The lattice parameter c of CoPd3Si3Ge (Pm) was calculated with GPAW at the PBE level for several values of the pressure, until a value of 6.0773 Å was reached within 0.0030 Å. Only the settings 0, 2, 4 and 8 GPa could be sampled in the calculations.

A value of 6.1421 Å resulted from the initial run at 0 GPa. The value obtained so far was too high. Since pressure usually shortens the lattice parameters, the search moved to 4 GPa, which gave 6.1047 Å.

A linear estimate based on the last two results places the target near 6.9 GPa. The closest available setting is 8 GPa, at which 6.0755 Å was obtained. Agreement within the tolerance was thereby reached after three runs, and the search was ended.